Which of 14 crystals that contain germanium has a formation energy of -0.91 eV/atom, within 0.09 eV/atom? The formation energy is calculated with PBEsol in the unnamed plane-wave code, one candidate at a time.

Each candidate's mean nearest-neighbour distance is available from earlier work, summarised here:

<table>
<tr><th>candidate</th><th>mean nearest-neighbour distance (Å)</th></tr>
<tr><td>MgGe2TeO6 (Fm-3m)</td><td>2.08</td></tr>
<tr><td>TiTaGe2 (Amm2)</td><td>2.70</td></tr>
<tr><td>Cr2GeO4F2 (Pnma)</td><td>1.84</td></tr>
<tr><td>Si4Ge3SnC2 (Cm)</td><td>2.08</td></tr>
<tr><td>Si3GeSn4 (R3m)</td><td>2.55</td></tr>
<tr><td>CuAgGe2 (P-3m1)</td><td>2.51</td></tr>
<tr><td>Ca2GeO4 (P6_3mc)</td><td>1.85</td></tr>
<tr><td>HfGeS4 (I4_1/a)</td><td>2.32</td></tr>
<tr><td>TaGe3 (I4/mmm)</td><td>2.72</td></tr>
<tr><td>Cd2SiGeAs3P (P1)</td><td>2.38</td></tr>
<tr><td>AuGe4 (Ccce)</td><td>2.62</td></tr>
<tr><td>CaGe2Sn2 (P-3m1)</td><td>2.84</td></tr>
<tr><td>MnPtGe (P6_3/mmc)</td><td>2.56</td></tr>
<tr><td>CaGe2Sn3O6 (Cm)</td><td>2.09</td></tr>
</table>

Earlier results for crystals that contain germanium show that those with a larger mean nearest-neighbour distance mostly have a higher formation energy, which helps guide the choice. For the first candidate, CaGe2Sn3O6, the calculated formation energy is -1.51 eV/atom. Too low, so the next pick has a larger mean nearest-neighbour distance. That is HfGeS4, at 2.32 Å, and it comes out at -0.86 eV/atom. This is the crystal we were looking for, found after two runs.